The transverse speed of sound across crystals that contain manganese: looking for a given value

Which of 11 crystals that contain manganese has a transverse speed of sound of 3.189 km/s, within 0.060 km/s? To find out, I calculated the transverse speed of sound for one candidate at a time. I used SevenNet-l3i5 in SevenNet. Each candidate has a known mean atomic mass. These values are given below.

```
candidate    structure  mean atomic mass (u)
TiMn2SnO6           R3                    37
MnFe6Co           Amm2                    56
MnNiTe2           R-3m                    92
Mn2HgIr4Ge        R-3m                   144
Mn3CoNiPt         P4mm                    80
MnCoNi3Pd3        Pmm2                    76
MnCdTe2         P4/mmm                   106
LaYMn2O6         P-3m1                    43
MnCo3           P4/mmm                    58
MnFe2Ni7Pd2       Pmm2                    66
MnBe3Se4         P-43m                    50
```

The choice of candidate follows earlier results. For crystals that contain manganese, the transverse speed of sound mostly falls as the mean atomic mass rises.

1. The first crystal to be calculated is Mn2HgIr4Ge. It gives 1.409 km/s.
2. The value lies below the target. A crystal with a lower mean atomic mass is therefore next. This is MnCo3, at 58 u. The result is 3.409 km/s.
3. I drew a straight line through the last two results. It meets the target at a mean atomic mass of roughly 67 u. MnFe2Ni7Pd2 is nearest to this, with 66 u, and gives 2.603 km/s.

After three runs, no matching crystal was found. The search rule and the earlier results set the expected mean atomic mass between 58 u and 66 u. However, no untried candidate has a mean atomic mass in this interval. The nearest result belongs to MnCo3, with a value of 3.409 km/s.